Finding the biaxial strain in the (0001) plane that gives In2AsP (R3m) a chosen density

The question now is at which biaxial strain in the (0001) plane the density of In2AsP (R3m) reaches 5.377 g/cm³, to within 0.010 g/cm³. I answer it with PBEsol calculations in GPAW. The runs I have available cover -2, -1, 0, +1 and +2 % and nothing in between.

The first run, at 0 %, gives 5.231 g/cm³. The current result is too low. I use the fact that stretching a crystal usually lowers its density, so −2 % is the natural next step. It gives 5.378 g/cm³. That is within the tolerance, so I stop here. Interpolating between the runs, I would expect exactly 5.377 g/cm³ at about −1.99 %.